# Strain along [001] under uniaxial stress and the uniaxial stress of Ni3Sb (Pmmn)

The task is to find the strain along [001] under uniaxial stress at which Ni3Sb (Pmmn) has a uniaxial stress of −2.9 GPa, within 0.3 GPa. The runs use PBE in VASP 6.6.1. The set of possible settings is fixed. It consists of -2, -1, +1 and +2 %.

A first calculation at +1 % yields 1.3 GPa. Because more stretching needs more tensile stress and the current value is too high, the next setting to try is −2 %. This yields −2.7 GPa. The result is close enough to the target −2.9 GPa. No further run is needed.